Which of the crystals of space group Pm reaches a target effective hole mass

Among 14 crystals of space group Pm, we look for an effective hole mass of 0.36 mₑ within 0.05 mₑ, computing each candidate with rev-vdW-DF2 in VASP. Earlier calculations give the minimum direct gap for every candidate, as the following table shows.

\begin{tabular}{lr}
\hline
candidate & minimum direct gap (eV) \\
\hline
Sn8Te3Se4S & 0.55 \\
Ge8TeSe4S3 & 0.71 \\
WMo3Te4S4 & 1.03 \\
Ge6Sn2Se5S3 & 0.82 \\
Zn5Sn3TeSe7 & 1.40 \\
Mo4Te4Se3S & 0.96 \\
Ge3SnO4 & 1.67 \\
WSiSb2O8 & 2.19 \\
Ge7SnSe6S2 & 0.85 \\
ZrPtSe2S2 & 0.60 \\
CrMo3O12 & 1.35 \\
Sn8TeSe5S2 & 0.70 \\
Ga4In4Se7S & 0.37 \\
WMo3Te4Se4 & 0.91 \\
\hline
\end{tabular}

Among crystals of space group Pm, a larger minimum direct gap mostly goes with a larger effective hole mass, according to earlier results. We use this to pick the next candidate.

We start with Zn5Sn3TeSe7. The calculation gives 0.77 mₑ. Since the result is too high, we go to a smaller minimum direct gap: Mo4Te4Se3S, at 0.96 eV, gives 1.16 mₑ. For Mo4Te4Se3S the value moves the wrong way. The minimum direct gap guides the search only in part, and we continue. To lower the result, we pick Sn8Te3Se4S, whose minimum direct gap is smaller at 0.55 eV. The calculation gives 0.32 mₑ. With its value inside the tolerance around the target of 0.36 mₑ, this crystal completes the search after three runs.